Calculations with HSE06 in VASP are used to determine the pressure at which the minimum direct gap of AlGa2InSb4 (Pmm2) equals 1.208 eV, within a tolerance of 0.030 eV. The crystal structures had been relaxed with r2SCAN before these calculations. The setup permits calculations at 0, 2, 4 and 6 GPa, and no other values can be chosen.

The first run, at 0 GPa, gives 0.950 eV.

An extreme setting was tried first. Its result falls short of the target, which leaves settings on one side only. Next: 2 GPa, with 1.201 eV.

With this value the target of 1.208 eV is met within the tolerance, and the search is finished.